### Candidates from crystals that contain lanthanum with a required bulk modulus

This search goes through 13 crystals that contain lanthanum to find one with a bulk modulus of 166 GPa within 6 GPa. The calculations use MACE-MPA-0 in MACE, one crystal at a time.

Previous calculations have established the volume per atom of each candidate. These values are collected here.

| candidate | structure | volume per atom (Å³) |
|---|---|---|
| LaZn3O4 | P-43m | 14.9 |
| La2ZrHfO7 | Imma | 14.5 |
| NaLa3Au2O6 | C2/m | 19.8 |
| LaY3O6 | Pm | 14.6 |
| LaZrN2 | R-3m | 14.7 |
| La2AlRuO6 | R-3 | 12.0 |
| La3Lu | Imm2 | 35.1 |
| LaCo3Ni2 | Cmmm | 14.5 |
| K2La2BiSb | Imm2 | 36.3 |
| LaNbC2 | P4/mmm | 14.9 |
| CaLaPO | R-3m | 22.6 |
| La2NiS4 | I4/mmm | 22.7 |
| La2GaInO6 | R3 | 14.5 |

The choice of candidates is guided by earlier results for crystals that contain lanthanum, in which a larger volume per atom mostly came with a lower bulk modulus.

1. For La2NiS4, the first crystal calculated, the result is 77 GPa.
2. The result lies below the target. We therefore move to a smaller volume per atom and calculate La2AlRuO6 (12.0 Å³), which yields 175 GPa.
3. Since the value is too high, the next candidate is La2ZrHfO7, with a larger volume per atom of 14.5 Å³. Its result is 167 GPa.

It matches the target of 166 GPa within the tolerance, and the search stops after three runs.